The search concerns AlGa5P6 (P3m1) and asks which shear strain between [0001] and [1-100] brings its minimum direct gap to 1.660 eV, within 0.009 eV. The answer is obtained from PBEsol calculations in SIESTA. Calculations are available only at 0, +2.25, +4.5 and +6.75 %.

Initially, a run is made at +6.75 %. It returns 1.524 eV. A value that is too low at the very edge of the range leaves only one direction open. Accordingly, +4.5 % is tried next, with a result of 1.591 eV.

A straight line through the two most recent results suggests the target near +2.2 %. The closest available setting is at +2.25 %, and there the value is 1.656 eV. The value is thus close enough to the target of 1.660 eV, and the search concludes.